### Determination of the share of Hg replaced by Mg that yields a prescribed mean nearest-neighbour distance in HgTe (zinc blende)

For HgTe (zinc blende), the share of Hg replaced by Mg giving a mean nearest-neighbour distance of 2.89 Å within 0.01 Å is searched for, using PET-OMat-S as implemented in UPET. The settings considered here are restricted to 0, 25, 50, 75 and 100 %.

The first run, at 75 %, yields 2.83 Å. The value is too low. To determine which way the setting should be changed, a further run is performed at 25 %, which gives 2.85 Å. The previous step fell short in the right direction. The next run is therefore made at 0 %, giving 2.89 Å. The target is thus reached within the tolerance, and the search was completed after three runs.

The following table gathers every run reported here, in order of execution.

```
share replaced (%)	mean nearest-neighbour distance (Å)
75	2.83
25	2.85
0	2.89
```